The volume per atom of BaTi2PbO6 (P4/mmm) as a function of biaxial strain in the (001) plane

Calculations with SevenNet-0, run in SevenNet, were set up to find the biaxial strain in the (001) plane at which the volume per atom of BaTi2PbO6 (P4/mmm) reached 12.496 Å³, give or take 0.020 Å³. Only a fixed set of settings was available for the simulations: -2.25, -1.5, -0.75 and 0 %.

The initial run was made at 0 % and gave 12.834 Å³. The value so far was too high. Since stretching a crystal usually gives it more volume, the next run used −0.75 %, which gave 12.718 Å³. According to a linear estimate from the last two points, the target lay at about −2.19 %. The run at −2.25 %, the nearest setting, gave 12.494 Å³. This matched 12.496 Å³ closely enough, and the search was complete.